Calculations with PBE in Quantum ESPRESSO 7.5 were used to find the pressure giving BP (zinc blende) a Grüneisen parameter of 0.63, within 0.01. Only the settings 0, 5, 10 and 20 GPa were available for the runs.

The first run, at 20 GPa, gave 0.55. After the first run at an extreme setting gave a value that was too low, the search was limited to settings on one side. The result for 10 GPa was 0.63. This was close enough to 0.63, and the search was closed after two runs.